Setting the mean nearest-neighbour distance of CaSn2PbO6 (Amm2) by variation of pressure

A search was made for the pressure that brought the mean nearest-neighbour distance of CaSn2PbO6 (Amm2) to 2.1580 Å, within 0.0010 Å, using calculations with PBE in VASP. No settings other than 0, 2, 4 and 8 GPa could be used for the runs.

A first calculation was carried out at 4 GPa and gave 2.1480 Å.

The current value was too low, and because pressure usually brings the atoms closer together, the search turned to the side this implied. At 2 GPa the result was 2.1525 Å.

A linear estimate from the last two runs placed the target near −0.4 GPa. The run was made at the closest available setting, 0 GPa, and gave 2.1578 Å.

This met the target of 2.1580 Å within the tolerance, and no further runs were made.

The table below lists each of these runs in the order in which it was performed.

```
pressure (GPa)  mean nearest-neighbour distance (Å)
4                                            2.1480
2                                            2.1525
0                                            2.1578
```